The aim is to find, among 11 crystals that contain gallium, one with a transverse speed of sound of 3.435 km/s within 0.080 km/s. Candidates are calculated one by one using SevenNet-0+D3(BJ) in SevenNet. Each candidate's mean nearest-neighbour distance has already been calculated. The values are summarised in the table below.

```
candidate	structure	mean nearest-neighbour distance (Å)
AlGaIn2Se6	P-6m2	2.5666
Sc2AlGaO6	Cm	1.9258
SrCa2Ga3Ge3H3	R3	2.1008
Al2GaInSe6	R3	2.5350
Ga4SbAsP2	Pmm2	2.4074
GaInCu2O4	Pmma	1.9066
YScGaN3	P3m1	2.2439
AlGa3In2N6	P3m1	1.9645
Al3Ga4As7	P1	2.4504
Al2GaB3N6	Cm	1.6613
ScGa6InN8	R-3m	2.1415
```

Earlier results for crystals that contain gallium show that those with a larger mean nearest-neighbour distance mostly have a lower transverse speed of sound, and this guides the choice of the next candidate.

First, AlGaIn2Se6 is calculated, giving 1.142 km/s.

Since the value is too low, Sc2AlGaO6 is tried next because of its smaller mean nearest-neighbour distance of 1.9258 Å. Its result is 3.956 km/s.

A straight line through the last two results puts the target at a mean nearest-neighbour distance of about 2.0444 Å. Of the remaining candidates, SrCa2Ga3Ge3H3 comes closest (2.1008 Å), and it gives 1.901 km/s.

From the last two results, a linear estimate places the target at about 1.9702 Å in mean nearest-neighbour distance. Among those left, AlGa3In2N6 is nearest, with 1.9645 Å, and returns 3.488 km/s.

The value is close enough to 3.435 km/s, so this is the crystal required.